# Search over strain along [001] under uniaxial stress for a chosen mean nearest-neighbour distance of ZrAl (P4/mmm)

This search looks for the strain along [001] under uniaxial stress at which the mean nearest-neighbour distance of ZrAl (P4/mmm) equals 2.9735 Å within 0.0020 Å. Each run is a vdW-DF-C09 calculation in SIESTA 5.4.2. The workflow only runs at a fixed set of settings, so I can choose among -1.6, -0.8, 0, +0.8 and +1.6 % and no other values.

I start at +0.8 %, which gives 2.9902 Å. So far the result has been too high. Stretching a crystal usually moves its atoms apart, which is why I chose -0.8 % for the next run. The result was 2.9748 Å. This result is close enough to the target of 2.9735 Å, and I end the search after two runs.